Finding the thickness of a film with (100) faces at which SnO2 (rutile) has a desired minimum direct gap

Using VASP with HSEsol, we searched for the thickness of a film with (100) faces that brought the minimum direct gap of SnO2 (rutile) to 3.308 eV, within a tolerance of 0.020 eV. All calculations used structures previously relaxed with PBEsol. Only the settings 4.8, 7.1, 9.5 and 11.9 Å were available for the calculations.

A first calculation was performed at 9.5 Å and yielded 3.172 eV. As the value lay below the target and its dependence on the setting was not yet known, a second point at 7.1 Å was calculated. It gave 3.306 eV. This value fell within the tolerance, so the search was concluded after two runs.